To identify the biaxial strain in the (001) plane giving a strain normal to the plane of -0.416 % (tolerance 0.080 %) for GaP (zinc blende), we performed r2SCAN calculations in VASP at several settings. Runs are available at -1, -0.5, +0.5 and +1 % and at no other settings.

Starting at -0.5 %, we obtain 0.418 %. Given that a crystal that is stretched in a plane usually gets thinner across it, and that the value found so far is too high, the search continues at +0.5 %. The result there is -0.429 %. As this falls within the tolerance, the search stops, having taken two runs in total. An interpolation of the results places the exact target of -0.416 % at about +0.485 %.